**Screening crystals of space group Fmmm for a set mean nearest-neighbour distance**

Candidate by candidate, PBE calculations in CP2K 2026.2 test 14 crystals of space group Fmmm for a mean nearest-neighbour distance within 0.02 Å of 2.17 Å. Below, each candidate appears with its known mean atomic mass.

```
candidate         mean atomic mass (u)
Cs2Pd2PtS4                        89.1
Al3Mo2                            54.6
ReMo2                            126.0
Cs2Ni3Se4                         84.2
Ta2Al9W                           65.7
W3Mo2Si10                         68.3
MnFeB                             40.5
W2Si3                             90.4
NbMo2                             94.9
Al3W2                             89.7
SrCa3As2H2                        45.0
Ba2ZrHf2TiPb2O12                  68.9
TiMo2                             79.9
TiW2                             138.5
```

Earlier results for crystals of space group Fmmm show that those with a higher mean atomic mass mostly have a larger mean nearest-neighbour distance as well. This trend guides the choice of candidates.

First up is TiMo2, yielding 2.70 Å.

Since the value lies above the target, we choose MnFeB for its lower mean atomic mass, 40.5 u. Its result is 2.16 Å.

That matches the target of 2.17 Å, and the search ends after two runs.